We search among 8 zirconium-doped crystals that contain gallium for one with a change in volume per atom of 0.901 %. A difference of 0.100 % is allowed. Each candidate is calculated in turn with PBE in VASP.

For each candidate, earlier calculations provide the distance to the site's neighbours. The following table collects them.

| candidate | crystal structure | defect | mean distance to neighbours (Å) |
|---|---|---|---|
| Sc2GaN3 | P-3m1 | Zr-doped, cell of 24 atoms | 2.2353 |
| AlGaInN3 | Cm | Zr-doped, cell of 36 atoms | 2.0685 |
| CaGaN | P4/nmm | Zr-doped, cell of 24 atoms | 2.2739 |
| YGa5Co | P4/mmm | Zr-doped, cell of 28 atoms | 2.9424 |
| Nb3Ga | Pm-3n | Zr-doped, cell of 32 atoms | 3.0514 |
| AlGaO3 | R32 | Zr-doped, cell of 40 atoms | 2.1040 |
| ScAlGaN3 | P3m1 | Zr-doped, cell of 24 atoms | 2.2239 |
| GaInO3 | R32 | Zr-doped, cell of 40 atoms | 2.1356 |

For zirconium-doped crystals that contain gallium, earlier results link distance to the site's neighbours and change in volume per atom. Where the distance to the site's neighbours is larger, the change in volume per atom is mostly smaller. This helps us pick candidates.

Our first choice is Zr-doped Sc2GaN3. The calculated change in volume per atom is 0.541 %. This lies below the target. So we move to a smaller distance to the site's neighbours. Zr-doped GaInO3 has 2.1356 Å and gives 1.192 %. A linear estimate through the two most recent results gives a distance to the site's neighbours of about 2.1802 Å. Of the candidates still available, Zr-doped ScAlGaN3 lies nearest at 2.2239 Å, and its result is 0.837 %. With this crystal the search is complete.